# Screening crystals of four elements for a target band gap

Among 8 crystals of four elements, one with a band gap of 1.0 eV, within 0.1 eV, is sought. Candidates are calculated one at a time with mBJ in VASP 6.6.1. All calculations use structures relaxed earlier with HSE06.

The table gives the mean atomic mass, already known, for every candidate.

```
candidate    structure  mean atomic mass (u)
Cd2Ge2AsP3          C2                 67.24
BaCaTi2O6         Pmm2                 36.91
ZrMnIrGe         F-43m                102.75
In6Te2SeS12       I4/m                 67.04
Ba3ZrTi2O9       P-3m1                 49.53
MgNbVO6             Cm                 29.35
MgCu2SiS4       Pmn2_1                 38.47
Na4P3C4N          Pmm2                 20.58
```

Among crystals of four elements, those with a higher mean atomic mass have mostly had a smaller band gap in earlier results, and the choice of candidates follows this.

First candidate: Ba3ZrTi2O9, giving 3.1 eV. Too high, hence a higher mean atomic mass. ZrMnIrGe, at 102.75 u, gives 1.0 eV. After two runs, ZrMnIrGe meets the target with 1.0 eV.